## Finding the right thickness of a film with (110) faces for a target ionisation energy in AlP (zinc blende)

My question here is simple: what thickness of a film with (110) faces brings the ionisation energy of AlP (zinc blende) to 5.776 eV, give or take 0.020 eV? To find out, I ran PBEsol calculations in ABINIT 10.8.3. I could only run the calculations at 3.9, 7.7, 11.6 and 15.5 Å, so the answer has to come from those settings.

My first run, at 3.9 Å, gives 6.054 eV.
At the edge of the available range, the first setting gives a value above the target. The search is thus restricted to one side. Setting 11.6 Å is tried next and yields 5.737 eV.
The target falls somewhere between 3.9 Å and 11.6 Å. At 7.7 Å, between the two, I get 5.786 eV.
This falls within the tolerance, and I stopped there.

For completeness, here are all the runs described above, in the order I made them.

```
thickness (Å)  ionisation energy (eV)
3.9                             6.054
11.6                            5.737
7.7                             5.786
```